We search 14 crystals of four elements for a minimum direct gap of 2.3 eV, allowing 0.1 eV either way. One candidate at a time, the minimum direct gap is calculated with PBE in Quantum ESPRESSO. For every candidate, the mean atomic mass is known in advance and listed below.

```
candidate	mean atomic mass (u)
Al3Ga2As3P2 (Imm2)	51
Sc3Al3In2N8 (Cm)	35
AlGa2As2P (I-4m2)	58
Hf2GeSnO8 (Cmm2)	56
HfSiN2O (Cm)	50
Sc2TaNbO8 (P2)	41
LaY3B4O12 (R32)	32
Zr2NiPtGe2 (P-4m2)	97
LaMg2TaO6 (C2/m)	46
TaNbH2O6 (C2/c)	37
KNaSb2O6 (R3)	40
Sc2AsPO8 (I-4m2)	27
Y3Al3In2N8 (Pm)	43
SrZr2SnO6 (Pmm2)	48
```

Among crystals of four elements, a higher mean atomic mass usually goes with a smaller minimum direct gap, according to earlier results. This helps us decide which candidate to try next. The first candidate is LaMg2TaO6, and its minimum direct gap comes out at 3.3 eV. That is too high, so next we take a crystal with a higher mean atomic mass: Hf2GeSnO8, whose mean atomic mass is 56 u. It gives 2.3 eV. This is the crystal we were looking for.